The strain along [001] under uniaxial stress required for the mean nearest-neighbour distance of Ni3IrSi2Ge2 (Pm) to reach 2.356 Å, within a tolerance of 0.001 Å, is located by a series of PET-OMat-S runs in UPET. No settings other than -2.4, -1.2, 0, +1.2 and +2.4 % were available for the calculations.

The first run, at 0 %, gives 2.353 Å.

Because stretching a crystal usually moves its atoms apart and the current value was too low, +1.2 % was chosen for the next run, giving 2.356 Å. The result falls within the tolerance, and the search was terminated at this point.